## Biaxial strain in the (111) plane and the volume per atom of Ge (diamond)

At which biaxial strain in the (111) plane does the volume per atom of Ge (diamond) equal 22.65 Å³, within 0.04 Å³? The question is answered by r2SCAN calculations in GPAW 26.7.0. Calculations can be carried out only at the following settings: -0.75, 0, +0.75 and +1.5 %.

At 0 %, the first run yields 22.93 Å³.

At this stage the result was too high. It is known that stretching a crystal usually gives it more volume. Accordingly, the search moved to -0.75 %, where the calculated value was 22.65 Å³.

This result lies within the tolerance, and the search ended.